The question addressed here is what biaxial strain in the (001) plane gives GaAlN2 (P-4m2) a minimum direct gap of 2.74 eV, allowing a deviation of 0.01 eV. It is answered by calculations with PBEsol in Quantum ESPRESSO. Results can be obtained at 0, +0.8, +1.6 and +2.4 %, but not at intermediate or further settings.

Starting at 0 %, the calculation returns 2.80 eV.

The value from the first run, taken at an end of the range, was too high. Since the search cannot go further in that direction, it proceeds to +1.6 %, where the value is 2.74 eV. This agrees with the target of 2.74 eV within the tolerance, and the search ends after two runs.